Which of these 12 crystals that contain selenium has an effective hole mass of 0.130 mₑ, within 0.020 mₑ? We calculate the effective hole mass one candidate at a time with PBE in VASP.

Earlier calculations give the band gap of each candidate. The table below lists them.

| candidate | band gap (eV) |
|---|---|
| MgBeSe2 (P6_3mc) | 2.605 |
| SnPb4Te2Se3 (R3m) | 0.436 |
| Mg2HgTe2Se (I-4m2) | 0.722 |
| Zn3Be3Se2S4 (Cm) | 2.855 |
| MgZn2CdSe4 (P3m1) | 0.895 |
| Ag3BiSe3 (R3c) | 0.625 |
| Mg3ZnSe4 (P-43m) | 2.079 |
| NaAu3Se2 (P-3m1) | 0.852 |
| Zn8Te3SeS4 (P3m1) | 0.462 |
| Na4BiSb3Se8 (R-3m) | 0.953 |
| BiSbSe3 (Pmc2_1) | 0.749 |
| Ge5Se2S3 (Imm2) | 0.639 |

Earlier results for crystals that contain selenium show that those with a larger band gap mostly have a larger effective hole mass. We use this to choose the next candidate. The first calculation, for Zn8Te3SeS4, gives an effective hole mass of 0.254 mₑ. That is too high, so the next pick has a smaller band gap: SnPb4Te2Se3, at 0.436 eV. It gives 0.123 mₑ. The search stops with this crystal, since it is the one we were looking for.